## Tuning the minimum optical phonon frequency of NaMgBO3 (C2/c) by strain along [100] under uniaxial stress

For NaMgBO3 (C2/c), we look for the strain along [100] under uniaxial stress that brings the minimum optical phonon frequency to 45.5 cm⁻¹, allowing a tolerance of 0.8 cm⁻¹. Each run is a calculation with PBE in VASP 6.6.1. It is worth stating the constraint explicitly: the only settings available for runs are -1, -0.5, 0, +0.5 and +1 %.

The first calculation is done at +0.5 %. It gives 48.3 cm⁻¹. The result lies above the target, and one run alone does not tell us the direction. At +1 % we get 45.0 cm⁻¹. This result is within the tolerance, so the search is finished. Interpolated between the runs, the exact value of 45.5 cm⁻¹ would lie near +0.924 %.